Calculations with PBE0@PBE, run in GPAW, are used to locate the biaxial strain in the (11-20) plane at which the minimum direct gap of GeTe (R3m) comes to 1.40 eV, with a tolerance of 0.01 eV. The crystal structures had been relaxed beforehand with PBEsol. Calculations are available at 0, +1, +2 and +3 % and at no other settings.

We begin at +2 %, where the calculation yields 1.38 eV. This is too low. Since a single run does not show in which direction to move, a second run is made at +1 %. It gives 1.30 eV. Having gone in the wrong direction, the search continues on the opposite side at +3 %, where the result is 1.40 eV. With this result inside the tolerance, the search stops here, having taken three runs.